I looked for the biaxial strain in the (110) plane at which the electronic permittivity of CsBr (CsCl type) reaches 3.258, within 0.007, by calculating it with PBEsol in VASP 6.6.1. Only -2.4, -1.2, 0, +1.2 and +2.4 % can be used as settings.

I started at 0 %, which gives 3.183.

This is below the target, and a single run does not show which way to go, so I made a second run at +1.2 %. It gives 3.149.

A linear estimate from the last two points gives about −2.6 %, so I chose the nearest available setting, −2.4 %. This yields 3.254.

This is within the tolerance of the target, so I stopped the search here.